# Minimum direct gap of SiGe3Sn2N8 (Pm) as a function of strain along [001] under uniaxial stress

Search for the strain along [001] under uniaxial stress that brings the minimum direct gap of SiGe3Sn2N8 (Pm) to 2.77 eV, within 0.01 eV. The values are calculated with HSE06@PBE in GPAW 26.7.0. The atomic positions and cells were relaxed with r2SCAN before this step. Only the following settings are available: -2, -1, 0, +1 and +2 %.

At +2 %, the first run gives 2.73 eV.

A value that is too low at an end setting leaves one direction open. The search takes that direction. 0 % gives 2.80 eV.

Draw a straight line through the last two results. It meets the target at roughly +0.9 %. Next run: +1 %, giving 2.77 eV.

The tolerance is met. The search stops here.